Calculations with PBEsol in the unnamed plane-wave code search 11 crystals of space group Pm-3m that contain nitrogen for a shear modulus of 59.7 GPa, within 6.0 GPa. One candidate is calculated at a time. The following table shows the formation energy for each candidate, taken from earlier calculations.

\begin{tabular}{lr}
\hline
candidate & formation energy (eV/atom) \\
\hline
Ti4BN3 & -1.60 \\
HfTi3CN3 & -1.68 \\
YSc3N & -0.59 \\
HfTa3CN3 & -1.18 \\
ZrV3N4 & -1.22 \\
Y3CdN & -0.95 \\
Y3ZnN & -0.87 \\
NbSi3N4 & -0.01 \\
La3InN & -0.93 \\
Zr4As3N & -0.97 \\
Ti4C3N & -1.21 \\
\hline
\end{tabular}

Earlier results for crystals of space group Pm-3m that contain nitrogen suggest a rule. A higher formation energy mostly comes with a lower shear modulus. Candidates were chosen with this in mind.

The search begins with HfTa3CN3, which gives 172.1 GPa. This exceeds the target. YSc3N is chosen next, since its formation energy of -0.59 eV/atom is higher. The result is 24.1 GPa. A straight line through the two latest results points to a formation energy near -0.73 eV/atom. Y3ZnN has a formation energy of -0.87 eV/atom, the closest among those left. The result is 62.4 GPa. This crystal is the one sought. The search needed three runs in total.